The target was a density of 5.05 g/cm³, within 0.08 g/cm³, and the candidates were 11 crystals of space group P-4m2 that contain phosphorus. I calculated them one at a time with PBE+D4 in CP2K. For every candidate the mean atomic mass was already available, as listed below.

```
candidate  mean atomic mass (u)
GaAlP2                       40
Ga2SbP                       73
Al2AsP                       40
In4SbAsP2                    90
In2SbP                       96
GaInP2                       62
Al2SbP                       52
Ga2PN                        46
B2SbP                        44
In2PN                        69
AlGa2InP4                    51
```

I relied on a trend seen in earlier results for crystals of space group P-4m2 that contain phosphorus: a higher mean atomic mass mostly came with a higher density.

The first candidate was AlGa2InP4, and its density came out as 3.90 g/cm³. Since the value was too low, I went for Ga2SbP, with a higher mean atomic mass of 73 u. It came out at 5.01 g/cm³. With this crystal inside the tolerance, the search was complete after two runs.